At which strain along [11-20] under uniaxial stress does the density of VSi2 (P6_422) come to 4.791 g/cm³, within 0.008 g/cm³? Calculations with PBE in Quantum ESPRESSO 7.5 answer this. Only the settings -4.5, -3, -1.5 and 0 % are available for this search.

The first run, at 0 %, gives 4.641 g/cm³. The current value is too low. It is known that stretching a crystal usually lowers its density. This points the search to -3 %, and the run there gives 4.743 g/cm³. By a linear estimate from the last two runs, the target lies at about -4.4 %. At the nearest setting, -4.5 %, the result is 4.792 g/cm³. With this result inside the tolerance, the search concludes after three runs.